Problem: at which biaxial strain in the (001) plane does the density of Ba2TiTaO6 (P4/mmm) reach 7.863 g/cm³, to within 0.020 g/cm³? We answer this with PBEsol calculations in VASP. Keep in mind that calculations are available only at -3, -2, -1 and 0 %, so the answer has to be one of these settings.

Starting at -2 %, we find 7.749 g/cm³.

So far the result is too low. Recall that stretching a crystal usually lowers its density. Following that, we try -3 % next and obtain 7.853 g/cm³.

This is within the tolerance, so the search stops here.